Which of 14 crystals that contain scandium has a band gap of 1.33 eV, within 0.10 eV? The band gap is calculated for one candidate at a time, with PBEsol in CP2K. Earlier calculations provide the formation energy of all candidates. They are collected in the table below.

| candidate | structure | formation energy (eV/atom) |
|---|---|---|
| Sc2AgAu | Heusler | -0.600 |
| ScVPt2 | Amm2 | -0.752 |
| YScO3 | P3m1 | -3.563 |
| SrSc2TiO6 | R32 | -3.188 |
| La2ScAlO6 | Cm | -3.307 |
| Sc2CdO4 | R3m | -2.826 |
| LiMg2Sc3In2 | P-4m2 | -0.304 |
| LuScTa2O8 | P2 | -3.341 |
| SrSc2SnO6 | R32 | -2.761 |
| ScPt2 | cubic Laves | -0.972 |
| ScZnInC2 | P-4m2 | 0.537 |
| Sc2Hf3PC4 | R3m | -0.955 |
| ScTaP2 | P-6m2 | -1.118 |
| KScSn2O6 | P4/mmm | -1.717 |

Earlier results for crystals that contain scandium show that those with a higher formation energy mostly have a smaller band gap. This trend guided the choice of candidates.

ScVPt2 is calculated first. Its band gap comes out as 0.00 eV.

This is too low. A crystal with a lower formation energy is next. This is KScSn2O6, with a formation energy of -1.717 eV/atom. It gives 1.33 eV.

This crystal is therefore the one sought.